A worked example: screening crystals that contain thallium by effective hole mass

Among 15 crystals that contain thallium, we look for one whose effective hole mass comes to 1.66 mₑ, allowing 0.05 mₑ either way. We calculate the effective hole mass with PBEsol in VASP, one crystal at a time. The table below lists the band gap of each candidate, known from earlier calculations.

```
candidate,band gap (eV)
YTlS2 (R-3m),1.35
MgTlCl3 (P6_3/mmc),4.23
TlPbBrCl2 (Pmma),1.95
CsMg2TlCl6 (P-6m2),4.37
KTl2AsO4 (I-42m),0.56
LaTlAsCl (R3m),1.77
Y2Tl2Te3S (Cm),0.77
InTlTeS4 (I-4),0.99
Na8Tl2Br2ClF7 (Pm),0.73
InTlTeSe (Ima2),0.32
Cs2Tl2BrCl5 (I4mm),0.64
GaTlTeSe (P4/mbm),0.41
NaTlSb2Te4 (C2/m),0.40
Tl2BiAsCl8 (Immm),1.20
Ti2TlSbO6 (Amm2),1.70
```

Earlier results for crystals that contain thallium show that those with a larger band gap mostly have a larger effective hole mass as well. We can use this to guide our choice among the candidates. We begin the search with Tl2BiAsCl8. The result is 0.50 mₑ. Since the value is too low, a crystal with a larger band gap is chosen next. This is MgTlCl3, with 4.23 eV, and it gives 1.66 mₑ. Because this result is within the tolerance, this crystal is the one we were looking for.